**Crystals that contain scandium: selection by bulk modulus**

Sought: a crystal, out of 16 crystals that contain scandium, whose bulk modulus is within 5.00 GPa of 173.10 GPa. Method: PBEsol. Program: Quantum ESPRESSO. One candidate per run. Earlier calculations give the following values of the volume per atom for the candidates.

```
candidate	structure	volume per atom (Å³)
LaScO3	P-6m2	18.29
ScInAu2	Heusler	18.61
Sc4As3P	Pm-3m	19.39
MgSc6CdC2	Fm-3m	18.72
ScAl2Ga3N6	P-4m2	11.52
ScAl3N4	Pm-3m	9.18
Sc4AlN5	I4/mmm	10.67
Sc4Se3S	Pm-3m	18.98
Sc3CdC	Pm-3m	18.35
ScAlGa2O6	R3	9.84
Sc3AlN4	Cmmm	10.49
Sc2AsPO8	I-4m2	11.07
ScInN2	I-42d	14.76
Sc4InN5	I4/m	11.42
LaSc3As4	Pm-3m	22.32
ScGa2N3	I-4m2	12.30
```

In earlier results for crystals that contain scandium, volume per atom and bulk modulus mostly move in opposite directions, with a larger volume per atom corresponding to a lower bulk modulus. Candidates are chosen accordingly. Run 1: Sc4As3P, bulk modulus 95.66 GPa. The result is too low. ScAl2Ga3N6, with a smaller volume per atom of 11.52 Å³, follows and gives 183.50 GPa. From the last two results, a linear estimate places the target at a volume per atom of about 12.45 Å³. The candidate nearest to this is ScGa2N3, with a volume per atom of 12.30 Å³. It gives 169.75 GPa. This crystal satisfies the tolerance for the target value 173.10 GPa, which ends the search after three runs.